A screen of crystals of space group P4/mmm that contain oxygen for a chosen Young's modulus

Among 13 crystals of space group P4/mmm that contain oxygen, one with a Young's modulus of 188 GPa, within 8 GPa, was searched for by calculating candidates one by one with LDA in VASP.

Below, the candidates are listed together with their formation energy, taken from earlier calculations.

| candidate | formation energy (eV/atom) |
|---|---|
| SrNbSeO2 | -2.37 |
| NaInO | -1.13 |
| Ba2ZrPbO6 | -2.89 |
| Sr2TiMnO6 | -3.12 |
| SrNbTeO2 | -1.97 |
| Ba2TiRuO6 | -2.88 |
| TaAlPb2O6 | -2.58 |
| MgZn2CdO4 | -1.84 |
| NaTaSO2 | -2.30 |
| TiSnPb2O6 | -2.19 |
| Ba3ZrHf2O9 | -3.79 |
| K2TaNbO6 | -3.01 |
| Ba2ScTaO6 | -3.54 |

Earlier results for crystals of space group P4/mmm that contain oxygen show that those with a higher formation energy mostly have a lower Young's modulus, and this trend guided the choice of candidates. With Ba2ZrPbO6 as the first candidate, the Young's modulus is 219 GPa. Next, TaAlPb2O6 was chosen for its higher formation energy of -2.58 eV/atom, since the previous value was too high. It yields 293 GPa. Moving away from the target, the result of TaAlPb2O6 shows that the formation energy is not the only relevant factor. We continued with further candidates. Being too high, the value calls for a higher formation energy. For MgZn2CdO4, with -1.84 eV/atom, the result is 190 GPa. The search among crystals stopped here, with the sought crystal identified after three runs.